### Locating the strain along [100] under uniaxial stress at which TiNbMo2 (Imm2) attains a given mean nearest-neighbour distance

The task is to find the strain along [100] under uniaxial stress that brings the mean nearest-neighbour distance of TiNbMo2 (Imm2) to 2.6901 Å within 0.0005 Å. To this end, calculations were performed with PBEsol in VASP. It should be noted that results can be obtained only at -1.6, -0.8, 0, +0.8 and +1.6 %.

The initial run was made at 0 % and produced 2.6919 Å. The value obtained so far is too high. Since stretching a crystal usually moves its atoms apart, the next run was made at -1.6 %, which gives 2.6878 Å. On a straight-line estimate through the last two results, the target lies at about -0.70 %. The next run was therefore made at -0.8 %, the nearest possible setting, and gave 2.6899 Å. This value agrees with the target of 2.6901 Å within the tolerance, and the search ends here.